This search asks which of 9 crystals that contain germanium reaches a minimum direct gap of 0.67 eV, with a tolerance of 0.03 eV. The calculations use revPBE in GPAW 26.7.0 and treat the candidates one by one. For these calculations we started from crystal structures that had been relaxed with rev-vdW-DF2. The table below gives the mean atomic mass of each candidate, a value we already know before the search begins.

```
candidate          mean atomic mass (u)
ScGe2SbSe5 (P3m1)                    79
Ge8Se7S (Pm)                         73
ScGe2SbS5 (P3m1)                     52
Ge2Sb2Te5 (P-3m1)                   114
Sc2Ge2S5 (P-3m1)                     44
Sc2Ge2Se5 (P-3m1)                    70
ScGe2SbTe5 (P3m1)                   106
GeS (Pnma)                           52
Ge2SbAsTe5 (P3m1)                   109
```

Earlier results for crystals that contain germanium show that those with a higher mean atomic mass mostly have a smaller minimum direct gap, and we can use this to guide our choice.

For Sc2Ge2Se5, the first candidate, the result is 0.80 eV. To bring the value down toward the target, we pick a crystal with a higher mean atomic mass, namely ScGe2SbSe5 with 79 u. It yields 0.67 eV. With this result we have found the crystal we were after, and no further calculations are needed. In total, the search for 0.67 eV took two runs.